## A search among crystals of four elements for a given band gap: progress report

We are looking for a crystal among 11 crystals of four elements whose band gap is 2.34 eV, to within 0.10 eV. Each candidate is calculated with WC in Quantum ESPRESSO, one after the other. We did not relax the structures with the same method. They had been relaxed with r2SCAN before these calculations. Below is the mean atomic mass of each candidate, which is available before any of the new calculations.

| candidate | structure | mean atomic mass (u) |
|---|---|---|
| Sc2AlInO6 | R3 | 32.8 |
| Sr2LiReO6 | Fm-3m | 46.4 |
| Sb2TeSeS | Cc | 96.4 |
| MgZn3Cd4O8 | P1 | 49.9 |
| ZrHf2WN4 | P3m1 | 86.0 |
| Ca2LiReO6 | Fm-3m | 36.9 |
| YSc3Al2N6 | Cm | 30.1 |
| Zr2HfTiO8 | I-42m | 44.7 |
| AlIn2AsP2 | P3m1 | 65.6 |
| ZrTiPb2O6 | P4/mmm | 64.9 |
| Ni3IrSi2Ge2 | Pm | 71.2 |

We let earlier results guide the search. For crystals of four elements, those with a higher mean atomic mass have mostly shown a smaller band gap. We started with Ca2LiReO6, which gives 1.69 eV. Too low. We therefore moved to a lower mean atomic mass and took YSc3Al2N6, with 30.1 u. It yields 2.29 eV. This crystal is the one we were looking for, so the search stops here.